# Search over biaxial strain in the (100) plane for a target strain normal to the plane in MgZnO2 (I-42d)

We asked at which biaxial strain in the (100) plane the strain normal to the plane of MgZnO2 (I-42d) reaches −1.53 %, to within 0.20 %, and answered this with PBE+D3 calculations in SIESTA. Only the settings -1, -0.5, +0.5 and +1 % are accessible in these calculations.

At −0.5 %, the first calculation yields 0.82 %.

At this point the value is too high. It is known that a crystal that is stretched in a plane usually gets thinner across it. Following this, we chose +1 %, which gives −1.59 %. That result lies within the tolerance, so the search stops after two runs.